Which of 12 crystals that contain tantalum has a mean nearest-neighbour distance of 2.55 Å, within 0.02 Å? I calculate the mean nearest-neighbour distance candidate by candidate with PBE in VASP 6.6.1. The table lists the known mean atomic mass of each candidate.

| candidate | structure | mean atomic mass (u) |
|---|---|---|
| TiTa4WC6 | P3m1 | 85.63 |
| TaNbC2 | Pm | 74.47 |
| TaVC2 | Pmm2 | 63.98 |
| LuTaS2 | R-3m | 105.01 |
| TaSi3Ge2C2 | P3m1 | 54.31 |
| Sr2TiTaSe6 | P4/mmm | 87.79 |
| TaSbSe5 | Cmcm | 99.65 |
| Ta2SbPS2 | Cm | 96.46 |
| Ta2SiC | R-3m | 100.50 |
| TaBiSe4 | Cmmm | 117.64 |
| Hf2Ta3MoC6 | Cm | 88.99 |
| Ta2Nb4HgSn | Pm | 131.60 |

For crystals that contain tantalum, earlier results show the mean atomic mass and the mean nearest-neighbour distance mostly rising together: a higher mean atomic mass, a larger mean nearest-neighbour distance. I choose the candidates with this in mind.

My first calculation is for LuTaS2. It gives 2.58 Å.

Since the result exceeds the target, I choose TaSbSe5, with a lower mean atomic mass of 99.65 u. It yields 2.55 Å.

This crystal is the one I was looking for, so the search ends here.